Si3N4 (P6_3/m): mean nearest-neighbour distance controlled by pressure

Question: at which pressure does the mean nearest-neighbour distance of Si3N4 (P6_3/m) reach 1.711 Å, within 0.001 Å? Calculations with r2SCAN in VASP 6.6.1 answer it. The accessible settings are limited to 0, 5, 10 and 15 GPa.

Starting at 0 GPa, the result is 1.731 Å. So far the value is too high, and pressure usually brings the atoms closer together. Hence the next run uses 5 GPa. Result: 1.721 Å.

A straight line through the last two runs reaches the target at about 10.0 GPa. The nearest available setting is 10 GPa, which gives 1.711 Å. This matches the target of 1.711 Å within the tolerance, so the search ends after three runs.